We want to know at which strain along [111] under uniaxial stress the volume per atom of Mn2CdHg (Heusler) comes to 17.993 Å³, allowing 0.030 Å³ either way. PET-OMat-S calculations in UPET 0.3.1 will tell us. In this exercise, calculations are limited to -2.4, -1.2, 0, +1.2 and +2.4 %.

At 0 %, the first calculation gives 18.203 Å³. We move to −2.4 %, since the value so far is too high and stretching a crystal usually gives it more volume. This run gives 17.942 Å³. One of the runs at −2.4 % and 0 % is above the target and the other below, so we go to −1.2 % in between. The result is 18.074 Å³. No setting reaches the target. The neighbouring settings −2.4 % and −1.2 % give results on either side of 17.993 Å³, but neither is within the tolerance. The closest is −2.4 %, with 17.942 Å³. A straight line between the two results reaches 17.993 Å³ at about −1.9 %.